Screening crystals that contain gallium for a target band gap

Target: a band gap of 0.473 eV within 0.100 eV, among 12 crystals that contain gallium. Each candidate is calculated in turn with r2SCAN0 in VASP. The structures used here are those relaxed with PBE.

The table gives the mean atomic mass, already known, for every candidate.

| candidate | structure | mean atomic mass (u) |
|---|---|---|
| Al2GaSb3 | Cm | 81.49 |
| Ga3As2P | I-4m2 | 65.00 |
| GaInSb2 | F-43m | 107.02 |
| Ga4SbP3 | P-43m | 61.70 |
| GaIn2Sb3 | I-4m2 | 110.77 |
| Sc2GaN3 | P3m1 | 33.61 |
| GaAlSb2 | P3m1 | 85.06 |
| Sc3Al2GaN6 | C2/m | 28.55 |
| GaInCu2O4 | P-3m1 | 46.95 |
| GaBAs2 | R3m | 57.59 |
| GaInAs2 | R3m | 83.60 |
| Ga2SbAs | P-4m2 | 84.03 |

Among crystals that contain gallium, those with a higher mean atomic mass have mostly had a smaller band gap in earlier results, and the choice of candidates follows this.

1. Starting with Sc3Al2GaN6 gives 3.317 eV.
2. Too high, hence a higher mean atomic mass. GaInSb2, at 107.02 u, gives 0.482 eV.

The value falls inside the tolerance, so the search stops with this crystal.